Using EAM in LAMMPS, we calculate the surface energy of 8 films with (100) faces that contain platinum one by one until we find a value within 0.030 J/m² of 2.106 J/m². The mean nearest-neighbour distances of the candidates, known from earlier calculations, are as follows:

| candidate | crystal structure | film | mean nearest-neighbour distance (Å) |
|---|---|---|---|
| Pd3Pt2(100) | C2/m | 4.0 Å | 2.655 |
| PdPt4(100) | C2/m | 8.0 Å | 2.655 |
| AlCu3Pt4(100) | I4/mmm | 5.9 Å | 2.583 |
| Fe3Ni2Pt(100) | Cmmm | 7.2 Å | 2.487 |
| MgPd2Pt5(100) | I4/mmm | 3.9 Å | 2.641 |
| CoNiPt(100) | P4/nmm | 3.9 Å | 2.489 |
| Cu3Pt(100) | P2/m | 4.2 Å | 2.389 |
| Au5Pt(100) | C2/m | 21.2 Å | 2.820 |

Earlier results for films with (100) faces that contain platinum show that those with a larger mean nearest-neighbour distance mostly have a lower surface energy. We use this to guide the choice of the next candidate. Run 1: AlCu3Pt4(100), giving 2.274 J/m². To bring the value down toward the target, we try a larger mean nearest-neighbour distance. Pd3Pt2(100), at 2.655 Å, gives 2.102 J/m². This crystal falls within the tolerance of the target, so the search ends with it.